Using r2SCAN in GPAW, we calculate the minimum direct gap of candidates from a set of 13 crystals that contain lutetium, one at a time, until one lies within 0.10 eV of 4.10 eV. For each candidate, the formation energy is known from previous calculations:

```
candidate	formation energy (eV/atom)
Na3LuF6 (P2_1/c)	-3.4976
Lu2H2C (I-4m2)	-0.3180
Lu2TaNbO8 (Immm)	-3.3608
LuScIn2N4 (Cm)	-0.9929
LuNbO4 (P2/c)	-3.4466
LuInO3 (R-3c)	-2.6563
LuAlO3 (P6_3/mmc)	-3.5172
LuTaO4 (Pc)	-3.4851
LuNbPb2O6 (P4/mmm)	-2.3783
Rb2LuTlCl6 (P4/mmm)	-2.0305
Lu3C2I (P-3m1)	-0.9137
LuAl2BiO6 (Fm-3m)	-2.7497
Lu2S3 (R-3c)	-2.3480
```

Earlier results for crystals that contain lutetium show that those with a higher formation energy mostly have a smaller minimum direct gap. We use this to guide the choice.

First we calculate LuScIn2N4 and get 1.72 eV. Too low. We pick LuInO3, whose formation energy is lower at −2.6563 eV/atom, and obtain 1.92 eV. The value is below the target, so we go to a lower formation energy. LuAlO3, with −3.5172 eV/atom, gives 4.56 eV. Drawing a straight line through the last two points, we expect the target near a formation energy of −3.3672 eV/atom. We pick Lu2TaNbO8 (−3.3608 eV/atom), the nearest remaining, and get 2.86 eV. That is too low, so we move to a crystal with a lower formation energy: Na3LuF6, at −3.4976 eV/atom. It gives 6.39 eV. Too high. We pick LuNbO4, whose formation energy is higher at −3.4466 eV/atom, and obtain 4.07 eV. With this result, the crystal we were after has been found.